# The electron mean free path at 300 K of crystals that contain aluminium and a search for a target value

Which of 9 crystals that contain aluminium has an electron mean free path at 300 K of 13.2 nm, within 0.4 nm? I calculate the electron mean free path at 300 K with PBEsol in the unnamed code, one candidate at a time.

From earlier calculations I already know the Drude plasma energy of each candidate:

| candidate | Drude plasma energy (eV) |
|---|---|
| Ta3AlRu2 (P4/mmm) | 4.0 |
| AlCuW (Imma) | 3.2 |
| Al3Ag (Cmmm) | 9.6 |
| AlAg2 (Cmcm) | 7.4 |
| Y3AlO (Pm-3m) | 4.1 |
| Al2Pt (antifluorite) | 8.0 |
| TiAl2Ru3 (P4/mmm) | 6.1 |
| Al3Ni2Rh (P-3m1) | 6.2 |
| ScHfAl (P4/nmm) | 2.8 |

I choose the next candidate using a trend from earlier results: in crystals that contain aluminium, a higher Drude plasma energy mostly comes with a longer electron mean free path at 300 K.

The first candidate is Ta3AlRu2. Its electron mean free path at 300 K comes out as 4.2 nm. Too low, so the next candidate should have a higher Drude plasma energy. I pick Al3Ag, with 9.6 eV, which gives 13.1 nm. This is the crystal I was looking for, so the search ends here.